We search 15 crystals of three elements for one with a band gap of 2.124 eV, within 0.100 eV. Each candidate is calculated in turn with LDA in PySCF. Before these calculations, all structures had been relaxed with PBEsol. We already know the mean atomic mass of all candidates. It is listed here.

| candidate | structure | mean atomic mass (u) |
|---|---|---|
| TaNbN2 | P-3m1 | 75.47 |
| Sm2TeS2 | P-3m1 | 98.49 |
| Pb2TeS | P4/mmm | 143.51 |
| Ge3Sn3N8 | R3 | 49.01 |
| Mn3Zn2Au | P-3m1 | 82.09 |
| K2SnCl6 | P2_1/c | 45.51 |
| InAgI2 | I4/mcm | 119.12 |
| Sn3Te2S | P-3m1 | 107.23 |
| Ca2SO | P4/mmm | 32.05 |
| LaScO3 | P3m1 | 46.37 |
| Si4Sn3C5 | P3m1 | 44.04 |
| In2CdSe4 | P-42m | 93.99 |
| FeNiPt | P3m1 | 103.21 |
| CdCN2 | R-3m | 38.11 |
| Cs3Sb2Br9 | P-3m1 | 97.24 |

Earlier work on crystals of three elements shows that their band gaps mostly fall as their mean atomic masses grow, so the mean atomic mass of a candidate is a fair guide to its band gap.

For Si4Sn3C5, the first candidate, the band gap is 0.000 eV.

Since the value is too low, we move to Ca2SO, which has a lower mean atomic mass (32.05 u). The result is 2.178 eV.

The search ends with Ca2SO, which gives 2.178 eV. This took two runs.